The search concerns 12 films with (111) faces, and the goal is a surface energy of 1.268 J/m², within 0.100 J/m². With r2SCAN in VASP 6.6.1, the candidates are calculated one at a time. Values of the mean nearest-neighbour distance, known from earlier calculations, are available for all candidates and are gathered below.

\begin{tabular}{lrrr}
\hline
candidate & crystal structure & film & mean nearest-neighbour distance (Å) \\
\hline
SrCa3(111) & Cu3Au type & 12.9 Å & 3.951 \\
YSn3(111) & Cu3Au type & 8.0 Å & 3.173 \\
Mg2Si(111) & antifluorite & 14.6 Å & 2.712 \\
Rb2SbCl6(111) & Fm-3m & 11.7 Å & 2.735 \\
Pd3Sn(111) & Cu3Au type & 13.8 Å & 2.802 \\
Al3Cu(111) & Cu3Au type & 6.7 Å & 2.685 \\
TaRu3(111) & Cu3Au type & 6.7 Å & 2.665 \\
CdPt3(111) & Cu3Au type & 6.9 Å & 2.789 \\
Ni3Ge(111) & Cu3Au type & 10.2 Å & 2.473 \\
Cr(111) & bcc & 7.3 Å & 2.282 \\
TiAl3(111) & Cu3Au type & 9.1 Å & 2.726 \\
Cs2SnCl6(111) & Fm-3m & 6.0 Å & 2.711 \\
\hline
\end{tabular}

In the search that follows, one guide is the trend seen earlier for films with (111) faces: where the mean nearest-neighbour distance is larger, the surface energy is mostly lower.

The first candidate is CdPt3(111), whose surface energy comes out at 1.376 J/m². Being too high, the value points to a larger mean nearest-neighbour distance. Accordingly, Pd3Sn(111) (2.802 Å) is calculated next, giving 1.291 J/m². Since this falls within the tolerance, the search is complete and this crystal is the answer.